# Matching a set value of transverse speed of sound in a screen of crystals that contain sodium

The search concerned 13 crystals that contain sodium. A transverse speed of sound of 1.524 km/s, with a tolerance of 0.090 km/s, was to be found, and the candidates were calculated one at a time at the SevenNet-0 level with SevenNet 0.13.0.

For all candidates, the mean atomic mass was known beforehand. The values are given below.

```
candidate,structure,mean atomic mass (u)
Na2TaSbO6,P2_1/c,44.5
NaBiO3,C2/m,56.0
Na2CuGe2O6,P2_1/c,31.9
Na6Li2HfO6,P1,28.4
NaMgPt4,P-6,137.9
NaAgPdH4,I-4m2,34.5
Na3LiH8Cl4O4,C2/m,14.5
NaAuC2N2,R-3,45.3
NaAgS,Pnma,54.3
NaCrTe2,R-3m,82.5
BaNaHfNbO6,F-43m,52.8
KNaGa2O4,P1,33.2
Na6I5Cl,C2/m,67.3
```

In earlier results for crystals that contain sodium, candidates with a higher mean atomic mass mostly showed a lower transverse speed of sound. The search is directed accordingly. Na2TaSbO6 was calculated first, yielding a transverse speed of sound of 3.816 km/s. The value exceeds the target. Accordingly, NaMgPt4, whose mean atomic mass is higher at 137.9 u, was calculated next and yielded 1.467 km/s. This crystal is therefore the one that was sought, and the search is ended.